**Screening of crystals that contain hafnium for a given formation energy**

Objective: a formation energy of -3.621 eV/atom ± 0.100 eV/atom among 10 crystals that contain hafnium. Method: LDA in VASP, one candidate per run. Values of mean atomic mass, available for all candidates, are given in the following table.

```
candidate              mean atomic mass (u)
HfAl2PbO6 (R32)                       53.56
HfTiO4 (P-4m2)                        48.39
HfTiPb2O6 (P4/mmm)                    73.68
MgHfP2 (R-3m)                         66.19
SrHf2ZnO6 (P4/mmm)                    60.60
SrHf2PbO6 (Amm2)                      74.78
HfNi5 (F-43m)                         78.66
HfN (zinc blende)                     96.25
HfTa2Fe (P4/mmm)                     149.06
HfRhBi (half-Heusler)                163.46
```

For crystals that contain hafnium, earlier results link a higher mean atomic mass to a mostly higher formation energy. The next candidate is chosen on that basis. Starting with HfN, the calculated formation energy is -1.807 eV/atom. Too high. Moving to a lower mean atomic mass, HfTiO4 (48.39 u) is calculated and yields -3.627 eV/atom. This crystal meets the target, and no further candidates need to be checked.